Search for the number of layers that gives InS (R-3m) a target minimum direct gap

At which number of layers does InS (R-3m) have a minimum direct gap of 1.233 eV? A deviation of up to 0.040 eV is accepted. The search uses LDA calculations run in GPAW 26.7.0. Structures were not relaxed in this step. They had been relaxed beforehand with HSE06+D3. Runs are possible only at the following settings: 1, 2, 3 and 4 layers.

The search starts at 4 layers. The result is 0.915 eV. Run 1 used the outermost setting. The value was below the target. Settings past this end do not exist. The search therefore continues inward with 3 layers. This run gives 1.027 eV. The target is still ahead in the same direction. The run at 1 layer gives 1.651 eV. The results at 1 layer and 3 layers enclose the target. So 2 layers, which lies between them, is tried next. It gives 1.213 eV. The tolerance is met. The search concludes with four runs in total.

The table that follows records each run of the procedure above in its order of execution.

```
layers  minimum direct gap (eV)
4                         0.915
3                         1.027
1                         1.651
2                         1.213
```